Screening crystals that contain zinc for a target formation energy

Using PBE in Quantum ESPRESSO, I calculate the formation energy of 15 crystals that contain zinc one at a time until one reaches −0.696 eV/atom within 0.070 eV/atom.

The table below lists the mean atomic mass of each candidate, which is already known.

| candidate | structure | mean atomic mass (u) |
|---|---|---|
| Cs6ZnCdBr10 | I-42m | 98.6 |
| Zn3CdO4 | R3m | 46.6 |
| Mg4ZnPd | C2/m | 44.8 |
| ZnPtGe2 | P-3m1 | 101.4 |
| Sr2Zn5Cd5 | P-6m2 | 88.7 |
| Ti2ZnPd | P4mm | 66.9 |
| ZnCd3HgTe5 | R3m | 124.1 |
| Mg3Zn2CdS6 | P3m1 | 42.4 |
| La2ZnPd | P4/mmm | 112.4 |
| ZnIn2Se4 | spinel | 87.3 |
| Zn3CdSe4 | R3m | 78.1 |
| ZnCd3Se4 | P-43m | 89.8 |
| ZnCdSnO3 | Imm2 | 57.4 |
| Mg2ZnCdO4 | Imm2 | 36.3 |
| MgZnO2 | R-3m | 30.4 |

Earlier results for crystals that contain zinc show that those with a higher mean atomic mass mostly have a higher formation energy. I use this to choose the next candidate. For ZnCdSnO3, the first candidate, the formation energy comes out as −1.048 eV/atom. That is too low, so I take a crystal with a higher mean atomic mass next: Zn3CdSe4, whose mean atomic mass is 78.1 u. It gives −0.684 eV/atom. The result lies within the tolerance, so this crystal is the one sought.